## Selection by maximum zone-centre phonon frequency without LO shift among crystals of space group I4mm

MACE-MPA-0 calculations in MACE 0.3.16, one candidate at a time, seek a maximum zone-centre phonon frequency without LO shift of 800.50 cm⁻¹ (within 20.00 cm⁻¹) among 8 crystals of space group I4mm. Already known for all candidates is the mean atomic mass:

| candidate | mean atomic mass (u) |
|---|---|
| SrCaIrO4 | 55 |
| YBiTeO2 | 91 |
| ZrTi3VN5 | 36 |
| Mn2CoNi2 | 57 |
| SrMgTi2O6 | 30 |
| CoNi2Mo2 | 74 |
| TiTaNbC3 | 60 |
| Nb2VCN2 | 46 |

Among crystals of space group I4mm, those with a higher mean atomic mass have mostly had a lower maximum zone-centre phonon frequency without LO shift in earlier results, and the choice of candidates follows this.

For Mn2CoNi2, the first candidate, the maximum zone-centre phonon frequency without LO shift is 253.65 cm⁻¹. To bring the value up, SrMgTi2O6 with a lower mean atomic mass (30 u) is calculated next: 798.85 cm⁻¹. With the result inside the tolerance of the target, this crystal is the one sought. The search took two runs.